Goal: a transverse strain of −0.167 % (within 0.040 %) for ZrHf3N4 (Imm2), reached by changing the strain along [010] under uniaxial stress. Calculations were done with PET-OMat-S in UPET 0.3.1. Only the settings -2, -1, +1 and +2 % were available for the runs.

Starting at −2 %, we obtained 0.383 %. Because a crystal that is stretched in one direction usually shrinks across it and the last result was too high, the next setting followed directly: +1 %. Its run gave −0.179 %. This was within the tolerance, so the search ended after two runs.